The aim is to find the shear strain between [001] and [110] that brings the minimum direct gap of BaSrHf2O6 (P4/mmm) to 3.666 eV, within 0.020 eV. Each run is a PBEsol calculation in Quantum ESPRESSO 7.5. Structural relaxation was done beforehand, with r2SCAN. For reference, the available settings are 0, +2.25, +4.5 and +6.75 %, and no others.

We begin at 0 %, which gives 3.957 eV. A value above the target at the outermost setting leaves settings on one side only. The next, +2.25 %, yields 3.824 eV.

A linear estimate from the last two runs puts the target near +4.9 %. The closest setting that can be used is +4.5 %, and it gives 3.674 eV. This falls within the tolerance, so the search is complete.

Below, the runs described in this text are set out in the order they were done.

```
strain (%)  minimum direct gap (eV)
0                             3.957
2.25                          3.824
4.5                           3.674
```